The task is to find the strain along [11-20] under uniaxial stress at which MoTe2 (P6_3/mmc) has a density of 7.58 g/cm³, within 0.01 g/cm³. Calculations with r2SCAN+rVV10, run in VASP 6.6.1, provide the answer. The available runs cover -2, -1, 0, +1 and +2 % and nothing in between.

A first run at +1 % returns 7.50 g/cm³. The value so far is too low. Since stretching a crystal usually lowers its density, the next setting to try is 0 %, which gives 7.54 g/cm³. Drawing a straight line through the last two points puts the target near -1.0 %. The closest setting we can use is -1 %, and it yields 7.58 g/cm³. The value meets the target of 7.58 g/cm³ within the tolerance. The search is complete after three runs.